**Pressure required for a target maximum zone-centre phonon frequency without LO shift in Th2BiN2 (I4/mmm)**

The pressure at which the maximum zone-centre phonon frequency without LO shift of Th2BiN2 (I4/mmm) reaches 557.0 cm⁻¹, within 0.9 cm⁻¹, is sought by calculations with PBEsol in the unnamed code. Only the settings 0, 1, 2 and 4 GPa are available for runs.

At 0 GPa, a value of 547.1 cm⁻¹ is obtained in the first run. The first run was made at one end of the available settings, and its value was too low. Only settings on one side remain, so 2 GPa was run next. It gave 556.8 cm⁻¹. The result is close enough to 557.0 cm⁻¹, so the search is ended. In total, two runs were made.